We need the thickness of a film with (010) faces that brings the electron affinity of AlGa2N3 (Imm2) to 3.660 eV, within 0.008 eV. Runs are made with revPBE in GPAW 26.7.0. Structures were not relaxed in these runs. They had been relaxed earlier with PBE. We can run at 4.8, 9.5, 14.3 and 19.1 Å and at no other setting.

Start at 4.8 Å. Result: 3.897 eV. Too high on the first run, which used an end setting. The remaining settings all lie on one side. Next: 14.3 Å. Result: 3.659 eV. The result is close enough to 3.660 eV. The search ends here, after two runs.